The target is a mean nearest-neighbour distance of 2.6175 Å for TaAs (WC type), with an accepted deviation of 0.0020 Å. The required biaxial strain in the (0001) plane is found from a series of PBE calculations in VASP. Calculations can be performed only at -3, -1.5, 0, +1.5 and +3 %.

At 0 %, a value of 2.6324 Å is obtained in the first run.

The next setting is −3 %, since the value so far is too high and stretching a crystal usually moves its atoms apart. The run with −3 % returns 2.6181 Å.

This result is accepted as within the tolerance, and the search is concluded.